The task is to identify, among 16 crystals of three elements, one with a mean nearest-neighbour distance of 1.8410 Å within 0.0400 Å. Calculations with MACE-MPA-0 in MACE 0.3.16 are carried out for one candidate at a time.

The search can draw on the mean atomic mass, which is known for each candidate and listed below.

| candidate | structure | mean atomic mass (u) |
|---|---|---|
| GaIn10Sn | C2 | 111.4 |
| InNi2Cu | P4/mmm | 73.9 |
| LiFeF4 | I4_1/amd | 23.1 |
| Hf2Ta3O10 | C2/m | 70.7 |
| Al2SiO5 | Pnnm | 20.3 |
| Al2Sn2O7 | C2/m | 36.7 |
| Si2Ge3Sn | Cm | 65.5 |
| Pb2SO | R-3m | 115.6 |
| Zn3CoF8 | C2/m | 33.9 |
| MgMnSe2 | R3m | 59.3 |
| SiSn4C3 | P3m1 | 67.4 |
| ZrHfSe4 | P-4m2 | 97.6 |
| Y3ScO | Pm-3m | 65.5 |
| Si3GeO8 | P-4 | 23.7 |
| ZnCuO2 | P4/nmm | 40.2 |
| Si5GeC6 | P3m1 | 23.8 |

Within crystals of three elements, earlier results suggest that the mean nearest-neighbour distance is mostly larger where the mean atomic mass is higher. The candidates are chosen with this in mind.

The first candidate is Y3ScO, whose mean nearest-neighbour distance comes out as 2.6499 Å. The result lies above the target. Accordingly, Al2SiO5 was selected, whose mean atomic mass of 20.3 u is lower. Its calculation yielded 1.7169 Å. A linear estimate from the last two results suggests a mean atomic mass of roughly 26.3 u. The closest remaining candidate is Si5GeC6, with 23.8 u, whose calculation yielded 1.9053 Å. The last result is too high, so a crystal with a lower mean atomic mass was taken next: LiFeF4, with a mean atomic mass of 23.1 u. It gave 1.8779 Å. The result matches the target of 1.8410 Å, so this is the crystal that was looked for.